# Looking through crystals of space group R3m for the right density

In this example we search 10 crystals of space group R3m for one with a density of 6.757 g/cm³, within 0.100 g/cm³. Each candidate's density is calculated in turn with PET-OMat-S+D3(BJ) in UPET. We can make use of the mean atomic mass, which is known for every candidate and given in this table.

| candidate | mean atomic mass (u) |
|---|---|
| BiSbTe3 | 142.71 |
| Cd2AsI | 106.66 |
| TaVMo2O11 | 39.99 |
| Cd2AsBr | 94.91 |
| MgGaInO4 | 38.98 |
| HfSeS | 96.51 |
| Cd2AsCl | 83.80 |
| HgCdSe2 | 117.74 |
| GaInP2 | 61.62 |
| YAgTeSe | 100.84 |

Earlier results for crystals of space group R3m show that those with a higher mean atomic mass mostly have a higher density. We use this to guide our choice. First, Cd2AsBr: the calculation gives 5.102 g/cm³. That is too low, so we pick a crystal with a higher mean atomic mass: BiSbTe3, whose mean atomic mass is 142.71 u. It gives 7.206 g/cm³. That is too high, so we pick a crystal with a lower mean atomic mass: Cd2AsI, whose mean atomic mass is 106.66 u. It gives 5.360 g/cm³. That falls short of the target, so we choose a candidate with a higher mean atomic mass, namely HgCdSe2 at 117.74 u. The calculation gives 6.716 g/cm³. That is close enough to the target of 6.757 g/cm³, so the search ends with this crystal.